Among 11 crystals of three elements, a crystal is sought with a band gap of 0.65 eV, within a tolerance of 0.10 eV. The band gap of each candidate is calculated in turn with PBE, using CP2K 2026.2. For each candidate, the formation energy has been determined in earlier calculations. These values are collected below.

```
candidate         structure  formation energy (eV/atom)
TiFeO3                  R32                      −2.218
Ti2As2O                Cmcm                      −1.205
CaY2Se4              spinel                      −1.914
La2Si2O7              Fd-3m                      −2.761
ScGa3O6                  Cm                      −2.229
Mn6CoPt5               Pmmm                      −0.396
NiRuSi2              Pmn2_1                      −0.567
CuWO3      cubic perovskite                      −1.324
YIn2N3                P-3m1                      −0.403
Si7GeC8                 R3m                      −0.179
AlInO3             P6_3/mmc                      −2.229
```

Previous results for crystals of three elements indicate that the band gap is mostly smaller where the formation energy is higher. This relation informs the selection. The search begins with La2Si2O7, whose band gap is calculated to be 3.54 eV. To lower the result, the search moves to a higher formation energy, selecting YIn2N3 (−0.403 eV/atom). The value obtained is 0.71 eV. Accordingly, this is the crystal that was looked for, and no further candidates need be examined.